Selecting from films with (10-10) faces by surface energy

Using PET-OMAD-S in UPET 0.3.1, the surface energy is calculated for candidates from 14 films with (10-10) faces in turn until one lies within 0.090 J/m² of 0.777 J/m². Earlier calculations give the mean nearest-neighbour distance for every candidate, as shown in the following table.

| candidate | crystal structure | film | mean nearest-neighbour distance (Å) |
|---|---|---|---|
| ZnO(10-10) | wurtzite | 11.2 Å | 1.917 |
| CuAu2Sn3(10-10) | P-3m1 | 11.1 Å | 2.673 |
| ZrTiN2(10-10) | R-3m | 5.4 Å | 1.988 |
| BaAu5(10-10) | P6/mmm | 16.0 Å | 2.829 |
| TiSiC2(10-10) | P6_3mc | 11.1 Å | 1.882 |
| Hf2TiC3(10-10) | P-3m1 | 11.1 Å | 2.138 |
| InCuO2(10-10) | R-3m | 3.9 Å | 1.860 |
| TaN(10-10) | NiAs type | 5.1 Å | 2.115 |
| PdBi(10-10) | NiAs type | 11.2 Å | 2.783 |
| LiAuSn2(10-10) | P-3m1 | 11.2 Å | 2.687 |
| CuRhO2(10-10) | R-3m | 5.3 Å | 1.830 |
| AlP(10-10) | wurtzite | 13.4 Å | 2.332 |
| CoS(10-10) | NiAs type | 11.4 Å | 2.221 |
| AuPdSn2(10-10) | P-3m1 | 7.3 Å | 2.694 |

The candidates are films with (10-10) faces. For such films with (10-10) faces, earlier results link a larger mean nearest-neighbour distance with a lower surface energy in most cases. The choice relies on this link.

AlP(10-10) is calculated first and gives 0.898 J/m². Since the value is above the target, a crystal with a larger mean nearest-neighbour distance is chosen next. This is CuAu2Sn3(10-10) (2.673 Å), which gives 0.720 J/m². The result matches the target of 0.777 J/m² within the tolerance, so this crystal is the one sought.